The mean nearest-neighbour distance of MgTe (wurtzite) as a function of thickness of a film with (11-20) faces: work so far

The question for MgTe (wurtzite) is at which thickness of a film with (11-20) faces its mean nearest-neighbour distance reaches 2.7387 Å, within 0.0002 Å. We answer it with PBEsol calculations in VASP. The setup allows runs at 4.6, 6.8, 9.1 and 11.4 Å only, and nothing in between.

The first run, at 4.6 Å, gives 2.7291 Å. The first run already used the setting at the end of the range, and its value came out too low. Only settings on one side remain, so the next run used 9.1 Å, which gave 2.7393 Å.

With the target lying between the results at 4.6 Å and 9.1 Å, the next setting is 6.8 Å, and it yields 2.7387 Å. That meets the target of 2.7387 Å within the tolerance, which ends the search after three runs.